## Setting the strain normal to the plane of VBO3 (R-3c) through control of biaxial strain in the (0001) plane

The question addressed here is at which biaxial strain in the (0001) plane the strain normal to the plane of VBO3 (R-3c) equals 1.35 % to within 0.30 %. Calculations with PBEsol in Quantum ESPRESSO 7.5 are used to answer it. The available runs are restricted to the settings -2.4, -1.2, +1.2 and +2.4 %.

The first run, at +2.4 %, gives -2.62 %.

As the current value is too low and a crystal that is stretched in a plane usually gets thinner across it, the search moves to -1.2 %. The result there is 1.40 %. With this result the target of 1.35 % is met within the tolerance, and the search ends.